**Locating a target lattice parameter c for Ta6In5 (P6_3/mmc) by scanning the share of Ta replaced by Hf**

For Ta6In5 (P6_3/mmc), the share of Ta replaced by Hf giving a lattice parameter c of 5.71 Å within 0.02 Å is sought through PBE calculations in the unnamed code. The accessible settings are limited to 0, 25, 66.7, 75 and 100 %.

A first calculation at 75 % returns 5.90 Å.

This is too high, and one run does not indicate the direction, so a second run at 66.7 % follows. It gives 5.86 Å.

From a straight line through the two latest results, the target lies near 35.6 %. We use 25 %, the closest setting, and obtain 5.77 Å.

The last step went the right way but not far enough, so 0 % is next. It gives 5.70 Å.

Reaching 5.70 Å at 0 %, the calculation meets the target.

By interpolation, a value of exactly 5.71 Å lies at about 3.57 %.